**Screening crystals that contain cadmium for a target minimum direct gap**

Task: among 12 crystals that contain cadmium, find one with a minimum direct gap of 0.43 eV, within 0.06 eV. Method: LDA. Program: SIESTA. One candidate per run. The candidates and their formation energy, as known from earlier calculations, are as follows.

| candidate | structure | formation energy (eV/atom) |
|---|---|---|
| Cd2TeSe | P3m1 | −0.40 |
| MgCdHgTe3 | P3m1 | −0.41 |
| Cd2HgF6 | P-3m1 | −2.28 |
| CdPbS2 | Cm | −0.67 |
| Mg3CdO4 | Cm | −2.64 |
| MgCd3Se2S2 | Amm2 | −0.81 |
| CdPbS2 | Pmmn | −0.67 |
| MgCdHg3Te5 | Imm2 | −0.28 |
| CdSiAs2 | I-42d | −0.09 |
| ZnCdTe2 | Pmc2_1 | −0.26 |
| ZnCdHgS3 | P3m1 | −0.69 |
| MgZnCd2S4 | Pm | −1.00 |

The choice uses a trend seen before in crystals that contain cadmium. Crystals of this kind with a higher formation energy mostly have a smaller minimum direct gap.

1. Cd2HgF6 is calculated first. The minimum direct gap is 1.98 eV.
2. This is too high. The next choice is MgCdHg3Te5, whose formation energy is higher, at −0.28 eV/atom. It gives 0.17 eV.
3. The last result is too low, so the search moves to a lower formation energy. CdPbS2 (Cm) (−0.67 eV/atom) gives 1.41 eV.
4. A straight line through the last two results puts the target at a formation energy of about −0.36 eV/atom. Closest among those left is Cd2TeSe (P3m1) (−0.40 eV/atom), which gives 0.19 eV.
5. A straight line through the last two results puts the target at a formation energy of about −0.45 eV/atom. Of the candidates left, MgCdHgTe3 comes nearest with −0.41 eV/atom, and it gives 0.51 eV.

Search ended. Based on the results so far and the search rule, the wanted crystal should have a formation energy between −0.41 eV/atom and −0.40 eV/atom. No untried candidate lies in this range. The closest result was that of MgCdHgTe3, with 0.51 eV.